Which of 9 crystals of space group I-42d comes to a band gap of 1.98 eV, within 0.06 eV, is found by calculating the candidates one after another with LAK in VASP.

For each of the candidates, the volume per atom is known from previous calculations:

| candidate | volume per atom (Å³) |
|---|---|
| AlAuTe2 | 31.462 |
| CdSnP2 | 26.687 |
| CdGeP2 | 23.539 |
| CdSiAs2 | 25.112 |
| CdPbP2 | 28.501 |
| InAgSe2 | 29.783 |
| CdSiP2 | 21.952 |
| SiPbP2 | 23.946 |
| SiGe2Pb | 27.377 |

Previous results for crystals of space group I-42d point to a pattern. Those with a larger volume per atom tend to have a smaller band gap, and this pattern steers the search.

Starting with CdGeP2, we find a band gap of 1.41 eV. Since the value falls short, the search moves to CdSiP2, whose volume per atom of 21.952 Å³ is smaller. It gives 1.99 eV. That result lies within the tolerance, which makes this crystal the one being sought. The search ends after two runs.